At what pressure does the maximum zone-centre phonon frequency without LO shift of Si3GeSn2 (I-4m2) come to 380.3 cm⁻¹, give or take 0.8 cm⁻¹? This search answers the question with PBEsol calculations run in GPAW 26.7.0. Runs are available at 0, 1, 2 and 3 GPa and at no other settings.

Starting at 0 GPa, we get a result of 369.4 cm⁻¹. With the starting setting at the edge of what is available and its result below the target, the search can only proceed in one direction. It moves to 1 GPa, where the calculation returns 374.7 cm⁻¹.

A straight line through the last two runs reaches the target at about 2.1 GPa. The nearest available setting is 2 GPa, which gives 379.8 cm⁻¹. This is within the tolerance, so the search is complete.